**Finding a target defect formation energy among point defects in crystals that contain nitrogen**

Which of 10 point defects in crystals that contain nitrogen has a defect formation energy of 2.6 eV, within 0.3 eV? The defect formation energy is calculated with PBEsol in the unnamed code, one candidate at a time.

Earlier calculations give the maximum shift of a host atom of each candidate:

| candidate | crystal structure | defect | max. shift of a host atom (Å) |
|---|---|---|---|
| Zr2CN | P4/mmm | N-on-C antisite, cell of 32 atoms | 0.020 |
| ScHf6N8 | Fm-3m | Sc-on-Hf antisite, cell of 30 atoms | 0.029 |
| Ti3Nb2CN4 | Cm | N vacancy (site 3 of 4), cell of 29 atoms | 0.114 |
| Sn3N4 | P31c | Sn vacancy (site 2 of 2), cell of 27 atoms | 0.603 |
| AlGaPN | R3m | Al-on-P antisite, cell of 28 atoms | 0.588 |
| HfTiN | Cmmm | Ti-on-Hf antisite, cell of 24 atoms | 0.075 |
| Th2SbN2 | I4/mmm | Th interstitial, −2% biaxial strain in the (001) plane, cell of 26 atoms | 0.629 |
| ZrHf3Nb4N8 | P-6m2 | Hf-on-Nb antisite (site 2 of 2), cell of 32 atoms | 0.025 |
| YScInN3 | I4mm | N vacancy (next to 1 In, 4 Sc and 1 Y), cell of 29 atoms | 0.446 |
| Hf2Ti3C2N3 | R3m | Ti vacancy (site 3 of 3), cell of 39 atoms | 0.093 |

Among point defects in crystals that contain nitrogen, earlier results show that a larger maximum shift of a host atom mostly goes with a higher defect formation energy, and the choice follows this.

Starting with the Hf-on-Nb antisite in ZrHf3Nb4N8 gives -1.1 eV. Below target, so the search moves to a larger maximum shift of a host atom: the N vacancy in YScInN3 at 0.446 Å gives 2.5 eV. With a result matching 2.6 eV, this crystal is the one looked for. It took two runs.